Objective: find the biaxial strain in the (001) plane at which the density of Co3RuSi2Ge2 (Cm) reaches 7.66 g/cm³ within 0.01 g/cm³. Each run is a MACE-MPA-0 calculation in MACE 0.3.16. Runs are available only at the following settings: -3, -2, -1 and 0 %.

Starting at 0 %, the result is 7.52 g/cm³.

As stretching a crystal usually lowers its density, a value that is too low indicates on which side to continue. The next run uses -1 % and yields 7.60 g/cm³.

The last two results, joined by a straight line, put the target near -1.8 %. The run is made at -2 %, the closest available setting, and gives 7.66 g/cm³.

The search is terminated: the tolerance is satisfied after three runs.